This search targets a mean nearest-neighbour distance of 2.6519 Å (within 0.0010 Å) for Zr3W2Si3 (P6_3/mcm), varying the shear strain between [11-20] and [1-100]. All runs use PBEsol in VASP. Runs can be performed at 0, +1.8, +3.6 and +5.4 %, but not at any intermediate setting.

The first calculation, at 0 %, yields 2.6638 Å. The first run used an end setting of the range and gave a value that is too high, so only settings on one side remain. We therefore continue with +3.6 %, which gives 2.6519 Å. The result falls within the tolerance, and no further runs are needed.